**Finding the share of N replaced by S that gives HfN (rock salt) a chosen lattice parameter a**

This section searches for the share of N replaced by S that gives HfN (rock salt) a lattice parameter a of 4.557 Å, within 0.004 Å, using SevenNet-l3i5 in SevenNet. Only the settings 0, 3.7, 6.25 and 12.5 % can be used for runs.

The first run, at 12.5 %, gives 4.615 Å. With the first result too high and the first setting already at the edge of the range, there is only one direction left to search. Running 6.25 % next gives 4.573 Å.

A straight line through the last two runs reaches the target at about 3.9 %. The nearest setting available is 3.7 %, which gives 4.557 Å. Since this is close enough to 4.557 Å, within the tolerance, no further runs are needed. The search took three runs in total.

The table below lists every run described above, in the order in which it was made.

<table>
<tr><th>share replaced (%)</th><th>a (Å)</th></tr>
<tr><td>12.5</td><td>4.615</td></tr>
<tr><td>6.25</td><td>4.573</td></tr>
<tr><td>3.7</td><td>4.557</td></tr>
</table>